Using VASP with PBEsol, we calculate the effective electron mass of 14 crystals that contain phosphorus, one at a time, until one reaches 0.259 mₑ within 0.010 mₑ.

From earlier calculations, the candidates have the following values of minimum direct gap.

```
candidate,structure,minimum direct gap (eV)
Al8As5P3,R3m,1.986
AlGa2In2P5,Imm2,1.209
Al3In2AsP4,R3m,1.570
Al2Ga3InP6,Cm,1.291
Li4HgP2,R-3m,1.480
BaLi2MgAsPO8,P3,4.340
Ga2In5P7,R3m,0.576
AgPO3,R3m,1.329
LiZnPO4,Pnma,4.135
K4CdP2,R-3m,0.964
Na4HgP2,R-3m,1.077
K4HgP2,R-3m,1.068
B3AsP2,I-4m2,0.966
HgP2,P4_32_12,1.161
```

In earlier results for crystals that contain phosphorus, candidates with a larger minimum direct gap were mostly those with a larger effective electron mass. This informs which one we try next.

The first candidate is Li4HgP2, with an effective electron mass of 0.444 mₑ. The value is above the target. The next candidate should have a smaller minimum direct gap. Ga2In5P7 has 0.576 eV, and it gives 0.067 mₑ. A straight line through the last two results puts the target at a minimum direct gap of about 1.036 eV. The closest remaining candidate is K4HgP2 (1.068 eV), which gives 0.291 mₑ. Drawing a straight line through the latest two results gives a minimum direct gap of about 0.998 eV. We calculate B3AsP2 (0.966 eV) and obtain 0.324 mₑ. For B3AsP2, the value went the wrong way despite its minimum direct gap, which shows that other factors matter too. The search goes on. To bring the value down, the search moves to a smaller minimum direct gap and takes K4CdP2 (0.964 eV), which gives 0.265 mₑ. This crystal is the one we were looking for, and the search ends here after five runs.